The task in this entry is to find the pressure at which the width of the top valence band of Ga2Se3 (Cc) comes to 0.88 eV, with a tolerance of 0.01 eV. I use PBEsol in the unnamed plane-wave code. The available settings are limited to -1, 0, 0.3, 0.7, 1.5, 3, 5, 7.5 and 10 GPa. No other settings can be run.

A first calculation at 0.3 GPa yields 0.91 eV. Too high. To find the direction I need a second point, and at 3 GPa I obtain 1.11 eV. From the last two runs, a straight line points to about −0.11 GPa. At 0 GPa, the nearest available setting, the result is 0.88 eV. This result lies close enough to 0.88 eV, and the search ends after three runs.